Among 14 crystals of 5 elements, we want one with a Young's modulus of 247.19 GPa, give or take 9.00 GPa. The calculations use SevenNet-0 in SevenNet and treat one candidate per run. Earlier calculations have already provided the volume per atom of these candidates. They are listed here.

```
candidate      structure  volume per atom (Å³)
Ga2CuAgTe2Se2         C2                  27.0
CsKHfH6O6             R3                  12.2
Sr4TaNbAl2O12     I4/mmm                  12.4
Ba4ZrHfNb2O12     P4/mmm                  14.8
MgCd4HgSeS5           Cm                  26.5
Rb2ZnSeSO6          R-3m                  15.9
KEuHfNbO6       P4_2/mmc                  13.8
LiTaNbAgO6            R3                  12.0
MgCd4HgSe3S3          Cm                  27.7
Hf2TiSnC2O2           Pm                  14.5
Zr6Hf4VAlN12          C2                  11.6
BaSrPb2HF7          Amm2                  18.1
NaLiMgGeO4          C2/m                  10.1
Al3In3SbAs4P          Cm                  26.9
```

In earlier results for crystals of 5 elements, the Young's modulus has mostly been lower where the volume per atom is larger, so the volume per atom serves as a guide for picking candidates.

The first candidate is Rb2ZnSeSO6, and its Young's modulus comes out as 20.91 GPa. The result is below the target. We move to a crystal with a smaller volume per atom, Zr6Hf4VAlN12 at 11.6 Å³, and obtain 244.10 GPa. This crystal therefore meets the target of 247.19 GPa, and the search is complete after two runs.